### Locating the pressure at which CdF2 (fluorite) attains a prescribed band gap

The question here is at which pressure the band gap of CdF2 (fluorite) reaches 3.086 eV, within 0.020 eV, and calculations with PBEsol in VASP are used to answer it. Runs are possible at no settings other than 0, 2.5, 5 and 10 GPa, so the question can be answered only to within the spacing of this set.

We begin at 0 GPa, where the calculation gives 2.888 eV. Since the first run used a boundary setting and fell short of the target, there was no choice about the direction in which to proceed. The following run, with 2.5 GPa, gave 2.961 eV.

A linear estimate from the last two results places the target at about 6.8 GPa, so the next run is made at 5 GPa, the closest setting available, and gives 3.028 eV. This is closer, though not yet close enough, so we continue in the same direction to 10 GPa, where the result is 3.145 eV. The search ends without a setting that meets the tolerance. The neighbouring settings 5 GPa and 10 GPa give results on either side of 3.086 eV, but neither lies close enough to it. The nearer of the two is 5 GPa, with 3.028 eV, and a straight line between the two results reaches 3.086 eV at about 7.5 GPa.